## Determination of the pressure that yields a prescribed density in Cd3HgTe4 (P-43m)

Calculations with Stillinger-Weber in LAMMPS are used to find the pressure for which Cd3HgTe4 (P-43m) attains a density of 7.0 g/cm³, to within 0.1 g/cm³. The settings considered here are restricted to 0, 2, 4 and 8 GPa.

An initial run is made at 0 GPa and results in 6.4 g/cm³. It is known that pressure raises the density. With the current value too low, the calculation was therefore repeated at 2 GPa, which yielded 6.7 g/cm³.

A straight line through the last two runs reaches the target at about 4.0 GPa. The nearest available setting, 4 GPa, gives 7.0 g/cm³. The target is thus reached within the tolerance, and the search was completed after three runs.